### Screening of crystals of space group P3m1 for a target minimum direct gap

HSE06 calculations in VASP 6.6.1 are used to identify, among 10 crystals of space group P3m1, a crystal whose minimum direct gap equals 0.893 eV within 0.060 eV. One candidate is calculated at a time. The crystal structures were not relaxed in these calculations but taken from a prior relaxation with LDA.

The table below lists the previously known mean atomic mass of each candidate.

| candidate | mean atomic mass (u) |
|---|---|
| ZnHgS2 | 83 |
| YGaN2 | 47 |
| Cd2TeSe | 108 |
| TiSi7C8 | 21 |
| Ga3SbP2 | 65 |
| Al2SbAs | 63 |
| Zn5HgTe6 | 108 |
| Zn5HgSe6 | 83 |
| Zn5HgS6 | 60 |
| HfSi7C8 | 29 |

Among crystals of space group P3m1, a smaller minimum direct gap has mostly been found together with a higher mean atomic mass in earlier work. The selection is guided accordingly.

The search begins with Al2SbAs, for which a minimum direct gap of 1.238 eV is calculated. The result lies above the target, and the next candidate is therefore ZnHgS2, whose mean atomic mass is higher at 83 u. A value of 0.912 eV is obtained. With this value, the target of 0.893 eV is reached, and this crystal was taken as the answer after two runs.